At which thickness of a film with (010) faces does the surface energy of HfMo (Cmmm) come to 1.115 J/m², within 0.001 J/m²? This is answered with SevenNet-l3i5 in SevenNet 0.13.0. The available runs are limited to 7.4, 9.8, 12.3 and 14.7 Å.

Starting at 7.4 Å, the value is 1.199 J/m².

Too high a result at the end of the range leaves only one direction open. The first run gave such a result. The next run therefore uses 12.3 Å. It yields 1.115 J/m².

This lies close enough to the target of 1.115 J/m². The search stops after two runs.